This study addressed the share of Cd replaced by Zn required for a lattice parameter b of 7.87 Å in CdSeO3 (Pnma), within 0.02 Å. The lattice parameter b was calculated with PBEsol using Quantum ESPRESSO 7.5. Only the settings 0, 25, 50, 75 and 100 % were available for the calculations.

We started at 0 % and obtained 8.08 Å. An extreme setting was used first, and its result was too high. This left settings on one side only. Of these, 25 % was calculated next, with a result of 8.02 Å. Continuing in the same direction beyond the last setting, a run at 50 % gave 7.86 Å. This result, 7.86 Å at 50 %, satisfied the target of 7.87 Å, and the search ended after three runs.